The following runs, performed with PBEsol in VASP 6.6.1, seek the pressure that brings the minimum optical phonon frequency of CsO2 (I4/mmm) to 177.19 cm⁻¹, with a tolerance of 3.00 cm⁻¹. Calculations are available only at the following settings: 0, 2, 4 and 6 GPa.

Starting at 0 GPa, the value obtained is 129.86 cm⁻¹. At the extreme setting used first, the value was too low. This leaves only the settings on one side to be tried. The run at 4 GPa gives 177.71 cm⁻¹. This lies within the tolerance around the target of 177.19 cm⁻¹, and the search ends after two runs. By interpolation between the results, the setting for exactly 177.19 cm⁻¹ is estimated at about 3.96 GPa.